**Finding a target minimum direct gap among crystals of space group C2/m**

Which of 10 crystals of space group C2/m has a minimum direct gap of 3.50 eV, within 0.20 eV? I calculated the minimum direct gap with HSE06@PBE in GPAW, one candidate at a time. The structures used here were relaxed beforehand with PBE. Below, each candidate is listed with its known mean atomic mass.

```
candidate,mean atomic mass (u)
Mg2As2O7,28
Y2Si2O7,31
Sr2TaInO6,57
Lu4PClO4,83
Bi4AsBrO4,105
Ca2SnPbO6,50
Sr4NbBiO8,56
Ca4CSI2,57
Mg6ZnSnSe8,60
Sn3Pb4Te7,148
```

For crystals of space group C2/m, earlier results indicate that a higher mean atomic mass mostly goes with a smaller value of minimum direct gap, and I chose the candidates with this in mind.

I started with Mg6ZnSnSe8, which gives 2.19 eV.

That is too low, so I turned next to a crystal with a lower mean atomic mass: Y2Si2O7, whose mean atomic mass is 31 u. It gives 6.58 eV.

A straight line through the last two results puts the target at a mean atomic mass of about 51 u. Of the remaining candidates, Ca2SnPbO6 comes closest (50 u), and it gives 2.21 eV.

After three runs, the search ends without a match. From the results so far and the rule that guided the search, I expected the wanted crystal to have a mean atomic mass between 31 u and 50 u, but none of the untried candidates falls in that range. The closest result was that of Ca2SnPbO6, at 2.21 eV.